Among 14 crystals that contain titanium, we look for one whose elastic constant C11 equals 435.7 GPa, within 10.0 GPa, calculating one candidate after another with PET-OMAD-S in UPET.

Earlier calculations provide the following values of the volume per atom for the candidates.

| candidate | volume per atom (Å³) |
|---|---|
| TiO2 (I4_1/amd) | 11.29 |
| Ti3AlB (Pm-3m) | 15.20 |
| HfTiWC (P-6m2) | 14.66 |
| HfTi2N3 (P-3m1) | 10.02 |
| Hf2TiMoN4 (R3m) | 10.49 |
| TiAl2Ru3 (P-3m1) | 13.47 |
| TiInAu (half-Heusler) | 20.33 |
| Ti2MoCN2 (P3m1) | 9.64 |
| TiNiSn (half-Heusler) | 16.85 |
| TiAlCuIr (F-43m) | 13.74 |
| TiTaV2Ge2 (P4mm) | 14.78 |
| ScTi6W (P-6m2) | 17.01 |
| HfTi2TaN4 (P3m1) | 10.10 |
| TiNbRu6 (P4/mmm) | 14.01 |

The choice follows a trend in earlier results for crystals that contain titanium: where the volume per atom is larger, the elastic constant C11 is mostly lower.

First, we calculate TiTaV2Ge2 and obtain 196.8 GPa. This is too low, so the next candidate has a smaller volume per atom: Ti2MoCN2, at 9.64 Å³. It gives 452.6 GPa. A linear estimate from the last two results points to a volume per atom near 9.98 Å³. The closest remaining candidate is HfTi2N3, at 10.02 Å³, and it yields 439.8 GPa. This crystal is the one the search looks for, so the search ends here.